We look for a formation energy of -1.21 eV/atom, to within 0.07 eV/atom, among 8 crystals that contain hafnium, calculating the candidates one by one with PET-OMat-S in UPET 0.3.1.

The table below gives the mean nearest-neighbour distance for each candidate, as obtained in earlier calculations.

\begin{tabular}{lr}
\hline
candidate & mean nearest-neighbour distance (Å) \\
\hline
ScHf3N4 (Pm-3m) & 2.26 \\
Hf3Ti3Al2C4 (P-3m1) & 2.31 \\
Sr3Hf3In2C2 (P-4m2) & 2.58 \\
Hf5WMo2N8 (Pm) & 2.22 \\
Zr4HfN5 (R-3m) & 2.28 \\
HfInFeCo (F-43m) & 2.70 \\
HfSnS4 (P2\_1/c) & 2.52 \\
HfAl3 (I4/mmm) & 2.83 \\
\hline
\end{tabular}

To choose the next candidate, we rely on a trend seen in earlier results for crystals that contain hafnium: a larger mean nearest-neighbour distance mostly comes with a higher formation energy.

Our first choice is Hf3Ti3Al2C4. Its formation energy is -0.80 eV/atom.

To bring the result down, we choose Hf5WMo2N8, whose mean nearest-neighbour distance is smaller at 2.22 Å. The calculation gives -1.20 eV/atom.

Its value matches the target of -1.21 eV/atom within the tolerance, so this is the crystal the search was meant to find.